The task is to find a crystal with a minimum optical phonon frequency of 29.1 cm⁻¹, within 1.0 cm⁻¹, among 9 crystals of space group P3m1. Calculations run one by one with GFN1-xTB in tblite. Table of bulk moduli, one per candidate, from earlier calculations:

| candidate | bulk modulus (GPa) |
|---|---|
| Si5Ge3SnC3 | 101.9 |
| In3TlAs4 | 49.1 |
| In4AsP3 | 63.7 |
| Ge3Sn4Pb | 60.6 |
| Ge5Sn7 | 56.9 |
| GaInAsP3 | 61.6 |
| Al3BAs2P2 | 82.0 |
| Ga6As5N | 60.9 |
| Al2Ga4As5N | 64.6 |

Among crystals of space group P3m1, a higher bulk modulus mostly goes with a higher minimum optical phonon frequency. This is known from earlier results. The search uses it to pick candidates. First: Ge5Sn7. Result: 18.1 cm⁻¹. The result is below the target. In4AsP3 has a higher bulk modulus (63.7 GPa) and is tried next. It gives 28.9 cm⁻¹. This is the crystal the search was for. The search ends.